At which share of Na replaced by K does the bulk modulus of NaH (rock salt) reach 19.8 GPa, within 0.4 GPa? Calculations with PBEsol+D3 in SIESTA answer this. We can compute the crystal only at 0, 25, 50, 75 and 100 %.

At 50 %, the calculation returns 18.3 GPa. Too low. To find the direction, we add a run at 0 % and obtain 23.1 GPa. A linear estimate from the last two results points to about 34 %. We run the closest setting, 25 %, and get 19.5 GPa. This result lies close enough to the target of 19.8 GPa, and the search ends after three runs.